# Screening crystals that contain molybdenum by formation energy

The question is which of 15 crystals that contain molybdenum comes within 0.03 eV/atom of a formation energy of -0.52 eV/atom. Calculations with rev-vdW-DF2 in CP2K 2026.2 check one candidate at a time.

The table gives the known mean atomic mass of each candidate.

```
candidate,structure,mean atomic mass (u)
TaMoN,P4/nmm,97
Mo2SeS3,P2_1/m,61
NbMoSe4,Cm,84
ReMoS4,P-3m1,68
Mo3SnTe6Se2,Cm,111
TaMoSe2S2,P-6m2,83
W2Mo2Te3Se5,P3m1,111
ZrMoCN,P3m1,53
ReWMo2S8,Pmm2,68
Ta2WMo3C3N3,P31m,76
NbMoTe2Se2,P-6m2,100
W3MoSe6S2,P3m1,99
WMoTe3S,Pmc2_1,116
MoS2,R3m,53
WMo3Se8,Pmm2,92
```

Earlier results on crystals that contain molybdenum guide the selection. Where the mean atomic mass is higher, the formation energy is mostly higher as well.

The first calculation treats MoS2 and yields -1.06 eV/atom. The value is too low. Next comes TaMoN, with a higher mean atomic mass of 97 u, and it gives -0.98 eV/atom. Since the value is too low, we choose WMoTe3S, whose mean atomic mass is higher at 116 u. Its result is -0.33 eV/atom. Since the value is too high, we choose NbMoTe2Se2, whose mean atomic mass is lower at 100 u. Its result is -0.52 eV/atom. This crystal meets the target of -0.52 eV/atom. The search ends after four runs.